The task is to find, among 12 crystals of three elements, one whose band gap is 2.34 eV to within 0.09 eV. Each candidate is calculated in turn with HSE06+D4 in the unnamed plane-wave code. Keep in mind that the structures were not relaxed with the same method: the relaxation was done with PBEsol. We do know one thing in advance: the mean atomic mass of each candidate, listed below.

```
candidate         mean atomic mass (u)
Zn2BrCl3 (P-6m2)                    53
Al3As2P (Imm2)                      44
Ga3As2P (Imm2)                      65
Al2SiO5 (C2/c)                      20
Ga3In2N5 (R3m)                      51
GaInAs2 (P3m1)                      84
InAlN2 (R3m)                        42
GaAlP2 (P3m1)                       40
GaInN2 (R3m)                        53
LiCuO (I4/mmm)                      29
NaCuO (I4/mmm)                      34
Ga7SbAs6 (R3m)                      76
```

The search is guided by a trend seen in earlier results for crystals of three elements, where a higher mean atomic mass mostly goes with a smaller band gap. The first candidate is GaInAs2, and its band gap comes out as 0.46 eV. The result is below the target, so the next candidate should have a lower mean atomic mass. We take Ga3As2P, whose mean atomic mass is 65 u, and get 1.85 eV. To bring the result up, we pick a crystal with a lower mean atomic mass, namely Zn2BrCl3 at 53 u. The calculation gives 2.32 eV. So this crystal fits the target within the tolerance, and we stop here.